At which strain along [001] under uniaxial stress does the density of PbS (rock salt) reach 7.87 g/cm³, within 0.01 g/cm³? We answer this with calculations using LDA in VASP. The available settings are -1.5, -0.75, 0, +0.75 and +1.5 %. Values between them cannot be run.

At −0.75 %, the first run gives 7.97 g/cm³. At this point the result is too high. It is known that stretching a crystal usually lowers its density. Applying this, the next setting is +0.75 %, and the run gives 7.87 g/cm³. The value is close enough to the target of 7.87 g/cm³, so no further run is needed.